## Screening crystals of space group R3m for a target volume per atom

We searched among 12 crystals of space group R3m for one with a volume per atom of 35.027 Å³, within 0.800 Å³, calculating the volume per atom with PBEsol in SIESTA 5.4.2 for one candidate at a time.

As a guide to the search, the table below lists the mean atomic mass of each candidate, which is already known.

\begin{tabular}{lr}
\hline
candidate & mean atomic mass (u) \\
\hline
SiC & 20.05 \\
WMoGe & 117.47 \\
AlInBi2 & 139.94 \\
ZnRuP2 & 57.10 \\
ZnHgSeS & 94.25 \\
Zr6GeSnC6 & 57.91 \\
MgZn4HgS6 & 56.56 \\
B5As4P & 38.47 \\
HfTa2NbC4 & 85.17 \\
HgPbSeS & 129.71 \\
Cd2TeSe & 107.85 \\
Ge4Sn2Pb3C & 116.16 \\
\hline
\end{tabular}

Earlier results for crystals of space group R3m show that those with a higher mean atomic mass mostly also have a larger volume per atom, and this trend guided the choice among the candidates.

We began with B5As4P, for which the calculation yields 13.459 Å³.

This is below the target, so we turned to a crystal with a higher mean atomic mass, namely AlInBi2 (139.94 u), which gives 35.403 Å³.

This candidate is accordingly the crystal in question, which brought the search to an end.